### ZrMo3S8 (Pmm2): biaxial strain in the (010) plane needed for a given volume per atom

ZrMo3S8 (Pmm2), volume per atom. Want 17.71 Å³, within 0.07 Å³. Will scan biaxial strain in the (010) plane. PBE+D3(BJ) calculations in GPAW. We can compute at -2.4, -1.2, 0, +1.2 and +2.4 % and at no other settings.

First calculation at +2.4 % gives 18.82 Å³. So far the value is too high. We know that stretching a crystal usually gives it more volume. That points to 0 %, which gives 18.10 Å³. A line through the last two points hits the target near -1.3 %. Closest option is -1.2 %. Got 17.75 Å³. 17.75 Å³ at -1.2 %. Close enough to 17.71 Å³. Search finished after three runs.